Which of 10 crystals that contain sodium has a transverse speed of sound of 1.776 km/s, within 0.070 km/s? The transverse speed of sound is calculated with PET-OMat-S in UPET, one candidate at a time. From earlier calculations, the volume per atom of every candidate is already known.

```
candidate	volume per atom (Å³)
NaLiMgMn3O8 (R3m)	11.0
NaBiSe2 (Fd-3m)	27.5
Na3In2CoO6 (C2/m)	11.9
Na2VF6 (P-31m)	13.4
Na3CaYSe4 (P-43m)	31.4
NaLaPI (P4/mmm)	30.4
NaLiGa8 (C2/m)	20.1
NaGaHg2Se3S (Cm)	28.3
NaAgSe (Pnma)	22.0
NaYNi4Si2 (P-6m2)	16.6
```

Earlier results for crystals that contain sodium link volume per atom and transverse speed of sound: where the volume per atom is larger, the transverse speed of sound is mostly lower. This rule guides the search.

NaLaPI comes first. Its transverse speed of sound is 2.320 km/s. That lies above the target. Choosing a larger volume per atom leads to Na3CaYSe4, at 31.4 Å³, which gives 1.773 km/s. This crystal meets the target within the tolerance, which ends the search.